**Finding the biaxial strain in its plane at which ReMoS4 (single layer) reaches a target mean nearest-neighbour distance**

The aim is the biaxial strain in its plane at which ReMoS4 (single layer) has a mean nearest-neighbour distance of 2.4188 Å, to within 0.0006 Å. Calculations use optB88-vdW in CP2K. The choice is limited to 0, +1, +2 and +4 %, since calculations are possible at these settings and at no others.

First, +1 %: the run gives 2.4083 Å.

It is known that stretching a crystal usually moves its atoms apart. Because the current value is too low, the next run used +4 % and obtained 2.4187 Å. At +4 %, the value of 2.4187 Å meets the target of 2.4188 Å, after two runs in all.